Control of the mean nearest-neighbour distance of PdTe (rock salt) by biaxial strain in the (001) plane

At which biaxial strain in the (001) plane does the mean nearest-neighbour distance of PdTe (rock salt) reach 2.8246 Å, within 0.0010 Å? We answer this with optB88-vdW calculations in CP2K 2026.2. The accessible settings are restricted to 0, +0.5, +1 and +1.5 %.

The first run, at 0 %, gives 2.8344 Å. The opening run at an extreme setting came out too high, which leaves settings on one side only. At +1 %, the value is 2.8224 Å. The target falls between 0 % and +1 %. The intermediate setting +0.5 % gives 2.8283 Å. Between the adjacent settings +0.5 % and +1 %, the result crosses the target of 2.8246 Å without either falling within tolerance. +1 % is closest, with 2.8224 Å. Linear interpolation gives about +0.81 %.

Below, each run is listed in the order in which it was made.

| strain (%) | mean nearest-neighbour distance (Å) |
|---|---|
| 0 | 2.8344 |
| 1 | 2.8224 |
| 0.5 | 2.8283 |